Using LDA in Elk, the minimum direct gap is calculated candidate by candidate until one of the 10 crystals that contain nitrogen comes within 0.3 eV of 1.6 eV. All structures were first relaxed with rev-vdW-DF2, and these relaxed structures were used here.

The mean atomic mass is already known for every candidate and is listed below.

| candidate | mean atomic mass (u) |
|---|---|
| Ge2NF (Aem2) | 44.57 |
| BSbN2 (P-3m1) | 40.15 |
| AlN (P6_3/mmc) | 20.49 |
| BN (P6_3/mmc) | 12.41 |
| BN (wurtzite) | 12.41 |
| BN (zinc blende) | 12.41 |
| B2PN (P-6m2) | 16.65 |
| BN (P-6m2) | 12.41 |
| GaN (P6_3/mmc) | 41.87 |
| AlN (P-6m2) | 20.49 |

Earlier results for crystals that contain nitrogen show that those with a higher mean atomic mass mostly have a smaller minimum direct gap. This guides the choice of candidates.

Starting with BN (zinc blende), the calculation gives 8.7 eV. Too high. The search turns to Ge2NF, whose mean atomic mass of 44.57 u is higher, and finds 0.6 eV. Following a straight line through the previous two results, a mean atomic mass of about 40.60 u should hit the target. The candidate nearest to that is BSbN2 (40.15 u), giving 2.2 eV. A straight line through the last two results puts the target at a mean atomic mass of about 41.81 u. Of the remaining candidates, GaN comes nearest (41.87 u), and it gives 1.7 eV. This crystal is the one that was looked for, found after four runs.